Which pressure gives AuSn8Sb (C222) a lattice parameter c of 6.632 Å, to within 0.010 Å? This is determined by calculations with MACE-MPA-0 in MACE 0.3.16. The choice of setting is restricted to 0, 2, 4 and 8 GPa.

At 8 GPa, the result is 6.469 Å. The result so far is too low, and pressure usually shortens the lattice parameters. This points to 2 GPa. Result: 6.630 Å. That meets the target of 6.632 Å. Search complete.